Setting the in-plane stress of Mg2Ni (P6_222) through adjustment of the biaxial strain in the (11-20) plane

Using MACE with MACE-MPA-0, a series of runs is made to locate the biaxial strain in the (11-20) plane at which the in-plane stress of Mg2Ni (P6_222) matches 0.814 GPa to within 0.100 GPa. It should be borne in mind that the workflow permits runs at -1, -0.5, +0.5 and +1 % alone.

Run one is made at −0.5 % and gives −0.606 GPa.

The value so far is too low. Since more stretching needs more tensile stress, the next setting lies on the side this indicates, and +1 % gives 1.165 GPa.

Fitting a straight line to the last two results puts the target at roughly +0.70 %. The closest setting that can be used is +0.5 %, and it gives 0.590 GPa.

The search ends without a match. Settings +0.5 % and +1 % are neighbours, and their results bracket the target of 0.814 GPa, yet both fall outside the tolerance. Of the two, +0.5 % comes closest, with 0.590 GPa, and linear interpolation puts the target at roughly +0.69 %.